### Determination of the strain along [1-100] under uniaxial stress that gave MoC (WC type) the wanted uniaxial stress

Calculations with LDA in GPAW 26.7.0 were run to find the strain along [1-100] under uniaxial stress that brought the uniaxial stress of MoC (WC type) to 5.66 GPa within 1.00 GPa. The calculations could be set up at -2, -1, +1 and +2 % and at no other settings.

The first run, at -2 %, gave -12.93 GPa.

Because more stretching needs more tensile stress, and because the value so far was too low, the search continued with -1 %. This run gave -6.44 GPa.

The last two runs, joined by a straight line, indicated about +0.9 %. At +1 %, the closest available, the result was 6.11 GPa.

The result met the target of 5.66 GPa within the tolerance, so no further runs were made.